At which strain along [1-100] under uniaxial stress does the uniaxial stress of ScInCu2O4 (P-3m1) reach 1.28 GPa, within 0.30 GPa? We answer this with PBE calculations in CP2K 2026.2. The workflow accepts only -2, -1, +1 and +2 % as settings, so the answer has to come from this list.

Starting at -2 %, we obtain -2.85 GPa. So far the result is too low. We know that more stretching needs more tensile stress, so the next run uses -1 % and gives -1.41 GPa. A straight line through the last two points meets the target at roughly +0.9 %. At +1 %, the nearest setting, we get 1.39 GPa. This meets the target of 1.28 GPa within the tolerance, which ends the search after three runs.

All runs from this page appear in the following table in the order in which they were made.

| strain (%) | uniaxial stress (GPa) |
|---|---|
| -2 | -2.85 |
| -1 | -1.41 |
| 1 | 1.39 |